Finding a target mean nearest-neighbour distance among crystals that contain magnesium

PBEsol calculations in Quantum ESPRESSO 7.5 are used to find, among 12 crystals that contain magnesium, one with a mean nearest-neighbour distance of 2.878 Å. A result within 0.030 Å counts as a match. Candidates are calculated one by one. The table below gives the known mean atomic mass of every candidate.

```
candidate      structure  mean atomic mass (u)
Mg3CoF8             C2/m                  23.7
Mg2RuH6            Fm-3m                  17.3
Mg2Zn3Se2S3          R3m                  49.9
MgCd2HgS4          I-42m                  72.2
MgAu3         Cu3Au type                 153.8
MgB             P6_3/mmc                  17.6
Mg2ZnHgSe2S2        Amm2                  67.1
Mg3SbN             Pm-3m                  41.7
Mg4ZrTiO8           C2/m                  26.0
MgCd2Te2Se          P3m1                  97.2
MgCdO2            P4/mmm                  42.2
Mg2CuAuSi2          F222                  60.9
```

Earlier data on crystals that contain magnesium link the mean atomic mass to the mean nearest-neighbour distance. A higher mean atomic mass there mostly means a larger mean nearest-neighbour distance. This directs the search.

The first candidate is Mg3SbN. Its mean nearest-neighbour distance comes out at 2.351 Å.

Too low. MgCd2HgS4 is chosen next for its higher mean atomic mass of 72.2 u. The result is 2.478 Å.

Below the target. The search turns to MgCd2Te2Se, whose mean atomic mass is 97.2 u, a higher value. Its result is 2.714 Å.

The result is below the target. The next candidate should have a higher mean atomic mass. MgAu3, at 153.8 u, gives 2.880 Å.

This crystal is the match. The search took four runs.